Goal: find the share of O replaced by S at which the Young's modulus of CsAlO2 (Fd-3m) reaches 86.6 GPa, within 3.0 GPa. Calculations with PBE in VASP are used to answer this. We can run at 25, 50, 75 and 100 %, with nothing in between.

The search starts at 50 %, which gives 68.0 GPa. This falls short of the target, but a single result does not fix the direction, so the second calculation is placed at 25 %. It comes out at 88.0 GPa. Close enough to 86.6 GPa. Done after two runs.